Exercise: at which biaxial strain in the (10-10) plane does the strain normal to the plane of KLuS2 (R-3m) reach 1.81 %, within 0.20 %? We answer this with calculations using PBEsol in the unnamed plane-wave code. A calculation is possible at -3, -1.5, +1.5 and +3 %, but at no other setting.

We start at +3 %. The result is -1.62 %. We have a value that is too low. It is known that a crystal that is stretched in a plane usually gets thinner across it. This points to +1.5 % as the next setting. That run gives -0.83 %.

Fit a straight line to the last two points. The target falls at about -3.5 %. So the next run is at -3 %. It gives 1.81 %. The result lies within the tolerance. We are done after three runs.